**Finding a crystal with the required electron affinity among films that contain gallium**

We seek, among 12 films that contain gallium, one with an electron affinity of 4.2 eV (tolerance 0.1 eV). Candidates are calculated one by one with PBE in Quantum ESPRESSO.

The following table lists the band gap for each candidate, taken from earlier calculations.

```
candidate,crystal structure,film,band gap (eV)
AlGaSbP(11-20),P3m1,6.2 Å,0.52
Ga4CdAs4Se(11-20),R3m,6.2 Å,0.61
BaLaGaO4(100),I4mm,9.9 Å,2.09
GaCuSeS(010),Cc,11.7 Å,0.98
Al4GaAs2P3(100),Imm2,5.9 Å,0.42
Al3GaIn2N6(10-10),P31m,4.9 Å,0.74
Al3GaPN3(11-20),P3m1,6.6 Å,1.49
NbGaO4(100),Cmmm,13.1 Å,1.19
AlGaB2N4(11-20),P3m1,5.8 Å,2.06
AlGa2As3(010),Imm2,6.1 Å,0.38
MgGaInO4(11-20),R3m,6.8 Å,1.69
Ga2O3(110),C2/m,9.0 Å,1.86
```

Among films that contain gallium, a larger band gap has mostly gone with a smaller electron affinity in earlier results, and we use this to choose.

The first candidate is AlGaB2N4(11-20). Its electron affinity comes out at 3.0 eV. The value is too low. Moving to a smaller band gap, Al3GaPN3(11-20) (1.49 eV) gives 3.5 eV. A linear estimate from the last two results gives a band gap of roughly 0.69 eV. The closest remaining candidate is Al3GaIn2N6(10-10), at 0.74 eV, which gives 4.2 eV. Al3GaIn2N6(10-10) meets the target with 4.2 eV, after three runs.